At which biaxial strain in the (10-10) plane does the volume per atom of Al2GaInP4 (R3m) reach 22.57 Å³, within 0.03 Å³? I answered this with PBE+D3 calculations in SIESTA 5.4.2. The only settings available for runs are -0.75, 0, +0.75 and +1.5 %.

The first run, at +0.75 %, gives 22.35 Å³. The result so far is too low. Since stretching a crystal usually gives it more volume, I moved to +1.5 %, which gives 22.58 Å³.

That is within the tolerance, so the search ends here. If I interpolate between runs, the setting for exactly 22.57 Å³ is about +1.467 %.